# Screening crystals that contain selenium for a chosen value of elastic constant C12

I looked for a crystal among 10 crystals that contain selenium whose elastic constant C12 is 49.2 GPa, allowing 1.0 GPa either way, using Stillinger-Weber in LAMMPS on one candidate at a time. Earlier calculations give the following mean nearest-neighbour distance for the candidates:

\begin{tabular}{lr}
\hline
candidate & mean nearest-neighbour distance (Å) \\
\hline
Zn4CdTe2Se3 (R3m) & 2.5192 \\
Cd3Hg2SeS4 (I-4m2) & 2.5424 \\
ZnCd4Te3Se2 (R3m) & 2.6418 \\
Zn3Se2S (I-4m2) & 2.4096 \\
Zn8TeSe3S4 (P3m1) & 2.4023 \\
Cd8TeSe3S4 (P3m1) & 2.5665 \\
Hg5Te2Se2S (R3m) & 2.6479 \\
Zn3CdTe3Se (P3m1) & 2.6165 \\
Zn8TeSe7 (R3m) & 2.4642 \\
Zn5Cd2SeS6 (R3m) & 2.3761 \\
\hline
\end{tabular}

Earlier results for crystals that contain selenium show that those with a larger mean nearest-neighbour distance mostly have a lower elastic constant C12. I use this to guide the choice.

1. Starting with Cd3Hg2SeS4, I obtain an elastic constant C12 of 31.3 GPa.
2. To bring the value up I go to a smaller mean nearest-neighbour distance: Zn3Se2S at 2.4096 Å gives 49.5 GPa.

So this is the one, found after two runs.